**SiO2 (P4_32_12): finding the strain along [110] under uniaxial stress that gives a chosen transverse strain**

The aim here is to find the strain along [110] under uniaxial stress that gives SiO2 (P4_32_12) a transverse strain of -0.053 %, within 0.010 %. I ran the calculations with PBE in VASP 6.6.1. Runs can be done at -2, -1, +1 and +2 % and at no other setting.

At +2 %, the first run gave 0.122 %. Starting from the extreme setting gave a result above the target, so there was only one direction left to go. I moved to +1 %, and the result was 0.100 %. The value moved the right way, not far enough. At -2 %, further on, I got -0.076 %. Since the target falls between the runs at -2 % and +1 %, I chose -1 %, between the two. It gave -0.022 %. No setting met the tolerance. The target of -0.053 % lies between the results for -2 % and -1 %, which are neighbouring settings, but neither result is close enough. The closer of the two is -2 %, at -0.076 %. A straight line between the two results reaches the target at about -1.6 %.